Target band gap of CaSe (rock salt): scan over thickness of a film with (001) faces

This search looked for the thickness of a film with (001) faces at which CaSe (rock salt) had a band gap of 2.28 eV, within 0.01 eV. All runs used PBE in VASP. Runs could be carried out only at 5.9, 8.8, 11.8 and 14.7 Å.

The first run, at 14.7 Å, gave 2.19 eV. The opening run sat at one end of the range of settings, and its result was too low. That left settings on one side only, and the run at 8.8 Å that followed gave 2.28 eV. This was within the tolerance, and the search ended there.